How the biaxial strain in the plane normal to [001] can bring TiAl (P4/mmm) to a wanted shortest interatomic distance

This part of the report searches for the biaxial strain in the plane normal to [001] that gives TiAl (P4/mmm) a shortest interatomic distance of 2.787 Å, within 0.004 Å, based on calculations with r2SCAN in the unnamed plane-wave code. Only the settings -3, -2.5, -2, -1.5, -1, -0.5 and 0 % were available for the runs.

A first run was made at 0 % and gave 2.813 Å. It is known that stretching a crystal usually moves its atoms apart. As the current value was too high, this pointed towards -1 %, and that run returned 2.785 Å. This is close enough to the target of 2.787 Å, so the search ended after two runs.